Control of band gap in Cd2SeS (P3m1) by biaxial strain in the (11-20) plane

At what biaxial strain in the (11-20) plane does the band gap of Cd2SeS (P3m1) reach 1.43 eV, within 0.01 eV? Calculations with HSE06@PBE in GPAW are used to answer this. Before these calculations, all structures had been relaxed with PBEsol. The available settings are limited to 0, +0.75, +1.5 and +2.25 %.

We start at 0 %, which gives 1.59 eV. The value from the first run, at the end of the range, is too high. The search therefore continues on the one remaining side with +0.75 %, which yields 1.51 eV. Drawing a straight line through the last two results gives about +1.50 % for the target. We use +1.5 %, the nearest available setting, and obtain 1.43 eV. The result lies within the tolerance, so the search stops here.